Which of 11 crystals that contain phosphorus has a volume per atom of 28.7 Å³, to within 0.5 Å³? The volume per atom is calculated with PBEsol in VASP, one candidate at a time. The known mean atomic masses of the candidates are these.

```json
[
  {"candidate": "Al3GaAs3P (R3m)", "mean atomic mass (u)": 51},
  {"candidate": "Ba2Ag2BiP (P-6m2)", "mean atomic mass (u)": 122},
  {"candidate": "CaPCN (R3m)", "mean atomic mass (u)": 24},
  {"candidate": "AlGaInP3 (C222_1)", "mean atomic mass (u)": 51},
  {"candidate": "In6Sb2AsP3 (P31m)", "mean atomic mass (u)": 92},
  {"candidate": "Ta2BiPSe4O4 (Cm)", "mean atomic mass (u)": 82},
  {"candidate": "Mg3PH3 (Pm-3m)", "mean atomic mass (u)": 15},
  {"candidate": "P3Se2S (P-3m1)", "mean atomic mass (u)": 47},
  {"candidate": "BiP (wurtzite)", "mean atomic mass (u)": 120},
  {"candidate": "RbInPbP2 (P-4m2)", "mean atomic mass (u)": 94},
  {"candidate": "Ag6AsPSe8 (Pm)", "mean atomic mass (u)": 87}
]
```

For crystals that contain phosphorus, earlier results indicate that the volume per atom is mostly larger where the mean atomic mass is higher. We let this steer the search. For the first candidate, CaPCN, we obtain a volume per atom of 19.3 Å³. That is too low, so we turn to a crystal with a higher mean atomic mass: Ta2BiPSe4O4, whose mean atomic mass is 82 u. It gives 20.4 Å³. Since the value is too low, we choose Ba2Ag2BiP, with a higher mean atomic mass of 122 u, and obtain 28.9 Å³. This is the crystal we were looking for, so the search ends here.